We ask at which pressure the volume per atom of ZnNi2Ge (Heusler) reaches 12.05 Å³, within 0.02 Å³. We answer this with PBE calculations in the unnamed code. Calculations are available only at 0, 1.5, 3 and 6 GPa.

At 0 GPa, the first calculation yields 12.29 Å³. The current result is too high. It is known that pressure lowers the volume per atom. This points to 3 GPa, which yields 12.06 Å³. It matches 12.05 Å³ within the tolerance. The search ends after two runs.